Screening crystals that contain hafnium for a given maximum zone-centre phonon frequency without LO shift

The aim is to find, among 14 crystals that contain hafnium, one with a maximum zone-centre phonon frequency without LO shift of 299.7 cm⁻¹ to within 20.0 cm⁻¹. Each candidate is calculated in turn with r2SCAN+rVV10 in the unnamed code.

Earlier calculations already provide the volume per atom for every candidate, listed here.

\begin{tabular}{lr}
\hline
candidate & volume per atom (Å³) \\
\hline
HfZnGe2O5 (P3m1) & 14.8 \\
ZrHf2TiS8 (P2/m) & 21.8 \\
Zr3HfSe8 (P-3m1) & 25.5 \\
Zr2Hf3Se10 (P-3m1) & 25.4 \\
HfSe2 (CdI2 type) & 25.2 \\
MgHf2ZnO6 (R3) & 11.4 \\
Hf2TeSe2S (P3m1) & 25.8 \\
HfGe2SnO6 (P4/mmm) & 13.2 \\
HfTiPb2O6 (Pmm2) & 13.4 \\
Ba3HfTi2O9 (P4mm) & 13.3 \\
HfGeSn2O8 (Pm) & 12.9 \\
HfSnS4 (P2/m) & 22.9 \\
CaHfAl2O6 (P4/mmm) & 9.6 \\
MgHfAl2O6 (P4/mmm) & 9.4 \\
\hline
\end{tabular}

Earlier results for crystals that contain hafnium show that those with a larger volume per atom mostly have a lower maximum zone-centre phonon frequency without LO shift. This guides the choice of candidates.

First, HfGe2SnO6: the result is 832.2 cm⁻¹. This is too high, so the next candidate has a larger volume per atom: Hf2TeSe2S, with 25.8 Å³. It gives 295.7 cm⁻¹. The result is close enough to 299.7 cm⁻¹, and this crystal completes the search.